Calculations with PBEsol in VASP 6.6.1 serve to establish the strain along [010] under uniaxial stress at which Lu2ScAlO6 (C2/m) attains a density of 7.923 g/cm³, within 0.010 g/cm³. The available runs are restricted to the settings -3, -1.5, 0, +1.5 and +3 %.

A first calculation at 0 % gives 7.799 g/cm³. It is known that stretching a crystal usually lowers its density. With the present value too low, the appropriate next setting is -1.5 %, and it gives 7.861 g/cm³. From the last two runs, a linear estimate puts the target at approximately -3.0 %. The next run is therefore at -3 %, the nearest setting available, and gives 7.922 g/cm³. This lies within the tolerance, and the search is complete after three runs.